The goal is to find, among 12 films that contain niobium, a crystal with a density of states near the Fermi level of 0.43 states/eV per atom. A deviation of 0.03 states/eV per atom is accepted. The density of states near the Fermi level of each candidate is computed separately with PBE in VASP. For each candidate, the mean nearest-neighbour distance is already available from earlier calculations. These values are collected in the following table.

\begin{tabular}{lrrr}
\hline
candidate & crystal structure & film & mean nearest-neighbour distance (Å) \\
\hline
Nb2WMo2(010) & Fmm2 & 9.1 Å & 2.7225 \\
TiTaNb2Tc4(110) & – & 9 Å, Ti at the surface & 2.6517 \\
NbW2Si6(100) & C2/m & 12.0 Å & 2.5795 \\
Hf2Nb3C5(001) & – & 11 Å, Hf at the surface & 2.2062 \\
TaNbC2(11-20) & P-6m2 & 3.7 Å & 2.0648 \\
NbW2(010) & Fmmm & 4.6 Å & 2.6372 \\
NbIrGe(001) & Pnma & 11.2 Å & 2.5537 \\
Ti4NbN5(100) & I4/m & 13.5 Å & 2.0541 \\
TaNbMo3(11-20) & R3m & 6.8 Å & 2.6917 \\
Nb2C(11-20) & CdI2 type & 7.8 Å & 2.1217 \\
NbMnP(010) & Pnma & 3.6 Å & 2.4196 \\
NbVO4(100) & P-42\_1m & 4.7 Å & 1.8669 \\
\hline
\end{tabular}

Earlier results indicate a rule for films that contain niobium. Those with a larger mean nearest-neighbour distance mostly show a higher density of states near the Fermi level. The search relies on this rule. The calculation for Nb2C(11-20) comes first. It yields 0.64 states/eV per atom. The value is above the target. The next candidate needs a smaller mean nearest-neighbour distance. NbVO4(100) has 1.8669 Å and gives 0.42 states/eV per atom. This crystal fulfils the target of 0.43 states/eV per atom. The search is complete.